Our question: at what strain along [001] under uniaxial stress does the transverse strain of ScInN2 (P4/mmm) reach −0.39 %, within 0.04 %? We answer it with PET-OMat-S+D3(BJ) calculations in UPET 0.3.1. Keep in mind that we cannot pick any setting we like. Runs exist for -1.5, -0.75, +0.75 and +1.5 % and nothing else.

Run one, at −1.5 %, gives 0.42 %. We are too high at the moment. Recall that a crystal that is stretched in one direction usually shrinks across it. This points us to −0.75 %, which gives 0.21 %. A linear estimate from the last two runs puts the target near +1.39 %. We take the closest setting we have, +1.5 %. The result is −0.37 %. That is within the tolerance, so the search ends.

For reference, the next table repeats each run from the text above, in the sequence in which the runs were carried out.

```
strain (%)  transverse strain (%)
−1.5                         0.42
−0.75                        0.21
1.5                         −0.37
```